We look among 9 films with (110) faces for one with an electron affinity of 1.63 eV, within 0.10 eV. The candidates are calculated one after the other with r2SCAN+D3(BJ), using GPAW. All structures had first been relaxed with PBEsol, and the calculations were then done on them.

Previous calculations provide the band gap of each candidate, and the table below gathers them together.

```
candidate    crystal structure                    film  band gap (eV)
AlP(110)           zinc blende                  11.6 Å            1.6
InAs(110)          zinc blende                   6.5 Å            0.6
HgTe(110)          zinc blende                  11.5 Å            0.7
SiC(110)           zinc blende         4.6 Å, H-capped            3.1
LuAuSn(110)       half-Heusler                   4.6 Å            0.3
InN(110)           zinc blende                   7.1 Å            0.8
GaP(110)                     –  10 Å, P at the surface            1.2
CuCl(110)          zinc blende                   5.6 Å            1.7
CsBr(110)            CsCl type                  15.0 Å            4.8
```

Within films with (110) faces, earlier calculations suggest that a larger band gap usually comes with a smaller electron affinity. That tendency guides which candidate is tried next. For the first candidate, InAs(110), the electron affinity comes out at 4.48 eV. Since the value exceeds the target, the next candidate should have a larger band gap. This is CsBr(110), at 4.8 eV, which yields 0.68 eV. That is too low, so the next candidate is a crystal with a smaller band gap: SiC(110), whose band gap is 3.1 eV. It gives 2.35 eV. This brings the search to a close after three runs. The target was 1.63 eV, and the results indicate that the wanted crystal should have a band gap between 3.1 eV and 4.8 eV. Since no untried candidate lies between these values, nothing further is computed. The best approach came from SiC(110), at 2.35 eV.